Searching among crystals of space group R-3m that contain indium for a prescribed density of states near the Fermi level

To identify which of 12 crystals of space group R-3m that contain indium reaches a density of states near the Fermi level of 0.194 states/eV per atom within 0.010 states/eV per atom, the density of states near the Fermi level is calculated candidate by candidate with LAK as implemented in VASP. Prior to these calculations, the structures were relaxed with r2SCAN. Known values of the mean atomic mass for the candidates are collected in the following table.

| candidate | mean atomic mass (u) |
|---|---|
| Li3In2 | 50.09 |
| GaInBi2 | 150.63 |
| GaInP2 | 61.62 |
| ScInGeO | 62.10 |
| GaInSb2 | 107.02 |
| In2TeN | 92.81 |
| In2TeO | 93.31 |
| In2PTe | 97.05 |
| GaIn4Sb4As | 109.10 |
| GaInAs2 | 83.60 |
| In2TeS | 97.32 |
| LiIn | 60.88 |

For crystals of space group R-3m that contain indium, it is known from earlier results that the density of states near the Fermi level is mostly higher where the mean atomic mass is higher. This relation served as a guide in the search.

For In2TeS, the first crystal calculated, the density of states near the Fermi level comes out as 0.493 states/eV per atom. This result is too high, so a crystal with a lower mean atomic mass is taken next: Li3In2, with a mean atomic mass of 50.09 u. It gives 0.191 states/eV per atom. This crystal is therefore the one that was sought, and the search was concluded after two runs.